The aim is to find the strain along [110] under uniaxial stress at which the uniaxial stress of Ge3Sn (P-4m2) reaches 1.54 GPa, within 0.20 GPa. Calculations with PBE in GPAW are used to answer this. Runs can be carried out at -2.4, -1.2, +1.2 and +2.4 %, and at no other settings.

At -2.4 %, the initial calculation yields -1.53 GPa.

It is known that more stretching needs more tensile stress. With the current value too low, the search therefore continues at -1.2 %, where the result is -0.78 GPa.

A linear estimate based on the last two results gives about +2.5 %. At +2.4 %, the nearest available setting, the value is 1.59 GPa.

The result is close enough to the target value of 1.54 GPa, so the search ends after three runs.